Bulk modulus among crystals of two elements

For 10 crystals of two elements, the bulk modulus is calculated successively with PBEsol+D3 in GPAW until one is found with a value of 222.5 GPa, within 5.0 GPa. The mean nearest-neighbour distances of the candidates are known from previous calculations and are given below.

```
candidate    structure  mean nearest-neighbour distance (Å)
SiC        zinc blende                               1.8857
BaS          rock salt                               3.1561
InN        zinc blende                               2.1471
BeSe       zinc blende                               2.2114
SnC        zinc blende                               2.1691
InN           wurtzite                               2.1442
BeSe          wurtzite                               2.2099
BeSe         NiAs type                               2.4235
GaP        zinc blende                               2.3628
GeC        zinc blende                               1.9785
```

In crystals of two elements, a larger mean nearest-neighbour distance has usually been associated with a lower bulk modulus. This observation, limited to crystals of two elements, guides the order in which candidates are examined.

The first candidate is SnC, and its bulk modulus comes out at 140.6 GPa. Since the value falls short of the target, the search turns to a crystal with a smaller mean nearest-neighbour distance, namely SiC (1.8857 Å). The result is 225.4 GPa. The result matches the target of 222.5 GPa, so this crystal is the one sought, found after two runs.